This search looks among 10 sheets that contain bromine for an ionisation energy of 5.3 eV within 0.1 eV. Candidates are taken one by one, and each is calculated with r2SCAN+rVV10 in the unnamed plane-wave code.

The band gap of each candidate is known from earlier calculations and is listed in the table below.

| candidate | form | band gap (eV) |
|---|---|---|
| LiBiBr2Cl2 | 3 layers | 3.0 |
| PbIBr | single layer | 2.8 |
| CrBr2 | 4 layers | 0.8 |
| CrSBr | single layer | 1.1 |
| HfBrN | single layer | 2.5 |
| PbBr2 | single layer | 3.2 |
| MoTe4Br | single layer | 1.3 |
| NiBr2 | 3 layers | 1.7 |
| AlBr3 | 3 layers | 4.3 |
| GeSnI2Br2 | 3 layers | 1.9 |

The choice is guided by earlier results for sheets that contain bromine, in which a larger band gap mostly goes with a higher ionisation energy.

1. First, LiBiBr2Cl2 is calculated, with a result of 7.0 eV.
2. The result lies above the target, so we pick CrBr2, whose band gap of 0.8 eV is smaller. Its result is 5.3 eV.

With this result inside the tolerance, the search stops here, after two runs.